# Biaxial strain in the (001) plane required for a target volume per atom in ScNiBi (half-Heusler)

For ScNiBi (half-Heusler), the biaxial strain in the (001) plane is varied until the volume per atom is within 0.020 Å³ of 20.193 Å³. The runs use SevenNet-0 in SevenNet 0.13.0. Results can be obtained for -2.4, -1.6, -0.8 and 0 %, and for no setting in between or beyond.

A first run at 0 % yields 20.366 Å³. The last result is too high. Given that stretching a crystal usually gives it more volume, the search moves to −0.8 %. This setting yields 20.197 Å³. This is within the tolerance, and the search ends here.